Problem: at which pressure does the lattice parameter b of YNbO4 (Cmmm) reach 7.052 Å, within 0.010 Å? Calculations with PBE in VASP answer this. Only the following settings are available for calculation: 0, 3, 6 and 12 GPa.

At 0 GPa, the first run yields 7.175 Å. The value so far is too high. Since pressure usually shortens the lattice parameters, the next run uses 3 GPa. It gives 7.112 Å. Fitting a straight line to the last two runs gives roughly 5.9 GPa. The closest setting is 6 GPa, where the value is 7.056 Å. The tolerance is met, so no further run is needed.